**Selecting from crystals of three elements by minimum direct gap**

Calculations with LDA in GPAW 26.7.0, done for one candidate at a time, are used to find which of 14 crystals of three elements has a minimum direct gap of 1.64 eV, within 0.10 eV. Before these calculations, all structures had been relaxed with PBEsol.

The mean atomic mass, already known, is listed for each candidate below.

| candidate | structure | mean atomic mass (u) |
|---|---|---|
| GaAlAs2 | P-4m2 | 61.64 |
| MgSiAs2 | I-42d | 50.56 |
| Cd7HgSe8 | Cm | 101.20 |
| GaAlP2 | R3m | 39.66 |
| MoTeO6 | P4mm | 39.94 |
| Al8SbAs7 | Pm | 53.88 |
| Zn2GeO3 | P6_3mc | 41.90 |
| Zn3Te2Se | I-4m2 | 88.39 |
| CdTiO3 | R-3 | 41.65 |
| HfTi3O8 | Immm | 37.51 |
| Zr3TiO8 | Pmm2 | 37.46 |
| ZnCN2 | I-42d | 26.35 |
| Ge3SnO8 | C2/m | 38.72 |
| ScTaO4 | P2/c | 48.32 |

In earlier results for crystals of three elements, those with a higher mean atomic mass were mostly the ones with a smaller minimum direct gap. This is used to pick the next candidate.

The first candidate is ScTaO4, with a minimum direct gap of 4.02 eV. The next candidate, Cd7HgSe8, has a higher mean atomic mass (101.20 u), as the last result was too high. It gives 0.18 eV. Next is Zn3Te2Se, with a mean atomic mass of 88.39 u, closest among the remaining candidates to the estimate of 81.09 u from a straight line through the last two results. It gives 0.91 eV. Since the result is too low, the next candidate has a lower mean atomic mass. GaAlAs2, with 61.64 u, gives 0.96 eV. For MgSiAs2, chosen for its lower mean atomic mass of 50.56 u after a result that was too low, the calculation gives 1.08 eV. No untried candidate has a mean atomic mass between 48.32 u and 50.56 u, which is where the results and the search rule place the wanted crystal. The search therefore stops here. Of the crystals computed, MgSiAs2 came closest, with 1.08 eV.